**Screening indium-doped crystals by substitution energy**

Which of 14 indium-doped crystals has a substitution energy of 0.68 eV, within 0.10 eV? The substitution energy is calculated with PET-OMat-S+D3(BJ) in UPET for one candidate at a time. The table below lists the distance to the site's neighbours of each candidate, taken from calculations made earlier.

```
candidate   crystal structure                                                               defect  mean distance to neighbours (Å)
MgZnO2                     P2                                           In-doped, cell of 32 atoms                           2.2101
Rb2SnBr6                Fm-3m                                           In-doped, cell of 36 atoms                           2.6963
ZrHf3O8                  Pmm2                                           In-doped, cell of 24 atoms                           2.1281
Zn6SeS5                  P3m1                                           In-doped, cell of 36 atoms                           2.5258
Al5B2As5P2                R3m                                           In-doped, cell of 42 atoms                           2.5424
SiC                    P6_3mc   In-doped, +1% biaxial strain in the (0001) plane, cell of 32 atoms                           2.1122
Ga2SeS                  P-6m2                                           In-doped, cell of 32 atoms                           2.5961
Mg3CdS4                   R3m  In-doped, −1.5% biaxial strain in the (111) plane, cell of 32 atoms                           2.4794
MgCu2SiS4              Pmn2_1                                           In-doped, cell of 32 atoms                           2.4380
ZnSnO3                    R32                                           In-doped, cell of 40 atoms                           2.1935
PbI2                   P6_3mc                                           In-doped, cell of 24 atoms                           3.1660
ZrSnSeS3                 P3m1                                           In-doped, cell of 24 atoms                           2.6240
Mg5Zn2O7                 C2/m                                           In-doped, cell of 42 atoms                           2.2108
Si3GeC4                 P-43m                                           In-doped, cell of 32 atoms                           2.1378
```

For indium-doped crystals, previous results indicate that the substitution energy is mostly lower where the distance to the site's neighbours is larger. The search uses this to select candidates.

First, In-doped Mg5Zn2O7 is calculated. Its substitution energy comes out as 2.01 eV. This is too high, so a crystal with a larger distance to the site's neighbours comes next: In-doped MgCu2SiS4, with a distance to the site's neighbours of 2.4380 Å. It gives 0.85 eV. A straight line through the last two results puts the target at a distance to the site's neighbours of about 2.4713 Å. Among the crystals left, In-doped Mg3CdS4 comes nearest, with 2.4794 Å, and it gives 0.68 eV. The value matches 0.68 eV within the tolerance, so this is the crystal sought.